# Pressure required for a target minimum direct gap in LiTaO3 (R-3c)

Target: a minimum direct gap of 3.40 eV for LiTaO3 (R-3c), within 0.01 eV. Variable: pressure. Method: PBE in the unnamed plane-wave code. Runs are available only at 0, 4, 8, 12 and 16 GPa.

Starting at 8 GPa, the calculation gives 3.43 eV.
The result exceeds the target, but one point does not fix the direction. Second run at 16 GPa: 3.51 eV.
By a linear estimate the target lies at about 5.0 GPa. The next run is at the nearest available setting, 4 GPa: 3.38 eV.
The search stops with no accepted setting. The results for 4 GPa and 8 GPa, which are neighbouring settings, enclose the target of 3.40 eV, but both miss the tolerance. 4 GPa gives the nearest value, 3.38 eV. A linear estimate places the target near 5.6 GPa.